Target: density of 5.716 g/cm³ for Ba4Ti3O10 (Cmce), within 0.009 g/cm³. Setting to vary: strain along [010] under uniaxial stress. Calculations with MACE-MPA-0 in MACE. The available settings are -2.4, -1.2, 0, +1.2 and +2.4 %. Nothing in between can be run.

Initial setting −2.4 %. Got 5.901 g/cm³. The result is too high. From physics, stretching a crystal usually lowers its density. So the search goes to −1.2 %. It gives 5.854 g/cm³. From a straight line through the last two results: about +2.3 %. Nearest setting, +2.4 %, gives 5.719 g/cm³. This is within the tolerance of the target. The search ends.